Data on AlCuO2 (R-3m): biaxial strain in the (0001) plane and the resulting volume per atom

The volume per atom of AlCuO2 (R-3m) is to be brought to 10.137 Å³, within 0.030 Å³, by adjusting the biaxial strain in the (0001) plane. Each setting is calculated with rigid-ion Morse using LAMMPS 22 Jul 2025. Calculations are available only at the following settings: -1.6, -0.8, 0, +0.8 and +1.6 %.

The first run, at 0 %, gives 9.840 Å³. Because stretching a crystal usually gives it more volume, a value that is too low points the search towards +0.8 %, where the result is 9.987 Å³. Drawing a straight line through the last two results gives about +1.62 % for the target. The run is made at +1.6 %, the nearest available setting, and yields 10.135 Å³. This value is acceptable, being within the tolerance, and the search concludes with three runs in all.